Sought is the crystal among 15 crystals of three elements with a longitudinal speed of sound of 3.79 km/s, within 0.20 km/s. The longitudinal speed of sound is calculated one candidate at a time with PBEsol in VASP. Values of volume per atom already calculated for the candidates are collected in the following table.

| candidate | structure | volume per atom (Å³) |
|---|---|---|
| MoSiC2 | P6_3mc | 11.5 |
| MgSnSe3 | R-3 | 24.3 |
| Sc3ZrN4 | Pm-3m | 11.3 |
| Hf2Al3Pd | R-3m | 16.7 |
| RbNa3Br4 | Pm-3m | 30.7 |
| Si7Ge8Sn | P-4m2 | 22.0 |
| InTlPt | half-Heusler | 22.7 |
| AlGa2F9 | P-3m1 | 12.9 |
| AgWO3 | cubic perovskite | 11.8 |
| TiCo6W | P-6m2 | 11.0 |
| Sc4SeN3 | Pm-3m | 13.4 |
| LiMgP | half-Heusler | 17.7 |
| TiBeSi | P6_3/mmc | 12.4 |
| Mg3CdTe4 | Cm | 33.6 |
| KMgSb | P4/nmm | 31.3 |

Earlier results for crystals of three elements show that those with a larger volume per atom mostly have a lower longitudinal speed of sound. This is used to guide the choice of candidates. The search starts with TiCo6W, for which 6.51 km/s is obtained. Since the value is too high, Si7Ge8Sn is calculated next for its larger volume per atom of 22.0 Å³. The result is 5.91 km/s. This is too high, so a crystal with a larger volume per atom is taken next: KMgSb, with 31.3 Å³. It gives 3.70 km/s. This crystal is therefore the one that was sought, and the search ends.